The aim is to find which of 9 crystals of four elements has an effective electron mass of 0.07 mₑ to within 0.01 mₑ. Candidates are taken one at a time and calculated with PBEsol in VASP.

From earlier calculations, the minimum direct gap of each candidate is already known. The values are listed below.

```json
[
  {"candidate": "Li3AuH4O4", "structure": "Cm", "minimum direct gap (eV)": 2.843},
  {"candidate": "Ba2SrHf3O9", "structure": "Cmmm", "minimum direct gap (eV)": 3.769},
  {"candidate": "Sr3Zr2HfO9", "structure": "Cmmm", "minimum direct gap (eV)": 3.678},
  {"candidate": "Cd4TeSeS2", "structure": "Pm", "minimum direct gap (eV)": 0.214},
  {"candidate": "Al2Ga2SiO8", "structure": "Cm", "minimum direct gap (eV)": 3.377},
  {"candidate": "Al5GaP3N3", "structure": "Cm", "minimum direct gap (eV)": 0.345},
  {"candidate": "BeCd2Te2S", "structure": "I-4m2", "minimum direct gap (eV)": 0.932},
  {"candidate": "BaHfIn2O6", "structure": "P4/mmm", "minimum direct gap (eV)": 1.734},
  {"candidate": "LuZr2AlO7", "structure": "Imma", "minimum direct gap (eV)": 1.073}
]
```

Earlier results for crystals of four elements show that those with a larger minimum direct gap mostly also have a larger effective electron mass. We used this to guide the choice of candidates.

For BaHfIn2O6, the first candidate, the calculated effective electron mass is 0.44 mₑ.

The result is above the target. We therefore pick Cd4TeSeS2, whose minimum direct gap is smaller at 0.214 eV, and obtain 0.07 mₑ.

That matches the target of 0.07 mₑ, and the search stops after two runs.